### Tuning the minimum direct gap of Mg2Cd4Te3Se3 (P3m1) by changing the strain along [11-20] under uniaxial stress

Suppose we need the minimum direct gap of Mg2Cd4Te3Se3 (P3m1) to be 0.58 eV, to within 0.01 eV. At which strain along [11-20] under uniaxial stress does that happen? Calculations with revPBE+D3(BJ) in Quantum ESPRESSO can tell us. These calculations start from structures that had already been relaxed with PBEsol. You cannot pick any value you like here. Runs are possible at -2.4, -1.6, -0.8 and 0 %, and at no other settings.

Starting at 0 %, the result is 0.62 eV. Because we started at an extreme setting and the result was too high, there is only one direction left to go. Next comes -1.6 %, which gives 0.55 eV. A straight line through the last two runs reaches the target at about -0.91 %. The nearest available setting is -0.8 %, which gives 0.58 eV. Here the result matches the target of 0.58 eV within the tolerance, and the search ends.